**Screening crystals of space group P4/nmm by their effective hole mass**

We wish to identify which of 13 crystals of space group P4/nmm comes within 0.03 mₑ of an effective hole mass of 0.17 mₑ. Each candidate is calculated separately in GPAW 26.7.0 with r2SCAN. The table below lists the minimum direct gap of each candidate, as known from earlier calculations.

| candidate | minimum direct gap (eV) |
|---|---|
| HfPbN2 | 1.0 |
| ScInN2 | 1.0 |
| CaMnSbF | 1.1 |
| BaCdAsF | 1.3 |
| BaClF | 6.0 |
| NaCuS | 0.8 |
| YAlN2 | 0.8 |
| NaCdSb | 0.5 |
| BaMnSbF | 1.1 |
| CaCdPF | 1.6 |
| SrAgSF | 1.7 |
| YScN2 | 0.5 |
| MgCuP | 0.9 |

Within crystals of space group P4/nmm, earlier results show that the effective hole mass is mostly larger when the minimum direct gap is larger. This observation guides the choice that follows.

The first candidate is BaMnSbF, with a calculated effective hole mass of 0.45 mₑ. This is too high, so we next choose a crystal with a smaller minimum direct gap: NaCdSb, whose minimum direct gap is 0.5 eV. It gives 0.17 mₑ. This crystal meets the target within the tolerance, which concludes the search.